### Search for a target ionisation energy among films with (100) faces

Out of 8 films with (100) faces, the search looks for one with an ionisation energy of 8.18 eV ± 0.05 eV. Each candidate is calculated in turn with PBEsol+D3(BJ) in GPAW 26.7.0. The geometries used here were obtained from an earlier relaxation with r2SCAN. The band gap of each candidate is known from earlier calculations and is listed below.

| candidate | crystal structure | film | band gap (eV) |
|---|---|---|---|
| GeO2(100) | rutile | 11.1 Å | 1.98 |
| Ga2SeS(100) | Pmn2_1 | 9.3 Å | 1.10 |
| Ga2InSb3(100) | I-4m2 | 8.8 Å | 0.49 |
| Ge2Sn(100) | C2/m | 6.3 Å, H-capped | 0.86 |
| Ga5As3P2(100) | Imm2 | 7.9 Å | 1.07 |
| B2Te5(100) | I4/m | 7.6 Å | 0.84 |
| Al4GaP5(100) | Imm2 | 7.8 Å | 1.37 |
| Al3As2P(100) | I-4m2 | 6.0 Å | 0.32 |

The search draws on a tendency seen in earlier results for films with (100) faces, where those with a larger band gap mostly also have a higher ionisation energy. Calculated first, Ga2SeS(100) has an ionisation energy of 5.23 eV. Since the result is below target, GeO2(100) is chosen for its larger band gap of 1.98 eV. It gives 8.15 eV. This value lies within the tolerance, which identifies the crystal sought. The search stops after two runs.